Calculations with EAM, run in LAMMPS, are used here to find the share of Al replaced by Ni that brings the volume per atom of Al (fcc) to 11.33 Å³ within 0.10 Å³. The calculations can only be run at a fixed set of settings: 0, 25, 50, 75 and 100 %.

To begin with, a calculation at 25 % yields 13.73 Å³. That is too high, and one run does not show which way to go, so a second run is made at 50 %. It gives 11.36 Å³. That meets the target within the tolerance, so no further runs are needed.